# Matching a wanted band gap within a set of crystals of space group I-42m

Which of 13 crystals of space group I-42m has a band gap of 3.48 eV, within 0.10 eV? The band gap is calculated for one candidate at a time with HSEsol in VASP. The structures used here are those obtained from an earlier relaxation with r2SCAN. The mean atomic mass of each candidate is already known and is listed below.

| candidate | mean atomic mass (u) |
|---|---|
| KHf2BiO6 | 70.1 |
| MgAg2SnS4 | 60.9 |
| CdCu2SnTe4 | 108.6 |
| CdAg2GeTe4 | 113.9 |
| MgAg2SnTe4 | 108.6 |
| MgAg2SnSe4 | 84.3 |
| KGe2BiO6 | 48.9 |
| Cu2HgSiTe4 | 108.3 |
| ZnIn2SnSb4 | 112.6 |
| KTi2BiO6 | 44.0 |
| Ag3AsS4 | 65.8 |
| Ag2HgSiTe4 | 119.4 |
| CdCu2SiTe4 | 97.2 |

Previous calculations on crystals of space group I-42m show that a smaller band gap is mostly found together with a higher mean atomic mass. The next candidate is chosen with this in mind. ZnIn2SnSb4 is calculated first. Its band gap is 0.25 eV. Since the value falls short of the target, the next candidate has a lower mean atomic mass. This is KTi2BiO6 (44.0 u), which yields 3.49 eV. This crystal therefore meets the requirement, and the search concludes after two runs.